A search among crystals of three elements for a prescribed Young's modulus

For 12 crystals of three elements, the Young's modulus is computed candidate by candidate with SevenNet-0 in SevenNet until one reaches 181.5 GPa within 5.0 GPa.

For each candidate, the volume per atom is available from earlier calculations and is given in the table below.

| candidate | structure | volume per atom (Å³) |
|---|---|---|
| NiCu2Sn | Pmmn | 13.706 |
| CsNiF3 | cubic perovskite | 15.274 |
| TaNbC2 | Fd-3m | 11.341 |
| Si3SnC2 | P3m1 | 15.576 |
| GaHO2 | Pnma | 8.512 |
| Cu5Au3Sn8 | P-3m1 | 20.820 |
| HfSi3C4 | P3m1 | 11.685 |
| Ta8Nb2B5 | C2/m | 14.968 |
| Fe2NiPt | Cmmm | 12.576 |
| MgZn4O5 | Cm | 12.390 |
| TaNbMo4 | F-43m | 17.358 |
| Cu2AgPt | C2/m | 14.538 |

Among crystals of three elements, previous calculations indicate that those with a larger volume per atom mostly have a lower Young's modulus, which is used to select the next candidate.

The first candidate, Si3SnC2, gives a Young's modulus of 85.4 GPa. The result is too low. Next is a crystal with a smaller volume per atom: MgZn4O5, with 12.390 Å³. It gives 105.8 GPa. The value falls short of the target. GaHO2, whose volume per atom is smaller at 8.512 Å³, is calculated next. It gives 181.7 GPa. The target of 181.5 GPa is met by GaHO2, with 181.7 GPa, after three runs in total.